This section determines the biaxial strain in the (010) plane that brings the density of MgTiGeO5 (Amm2) to 4.14 g/cm³, to within 0.01 g/cm³, using SevenNet-l3i5 as implemented in SevenNet. Calculations are available only at the settings -1.2, 0, +1.2 and +2.4 %.

At +2.4 %, the first calculation yields 4.00 g/cm³.

It is established that stretching a crystal usually lowers its density. Since the value so far is too low, the search moved to 0 %, where the calculation gave 4.09 g/cm³.

A straight line through the last two runs reaches the target at about -1.3 %. The nearest available setting is -1.2 %, which gives 4.14 g/cm³.

The result falls within the tolerance, which ends the search after three runs.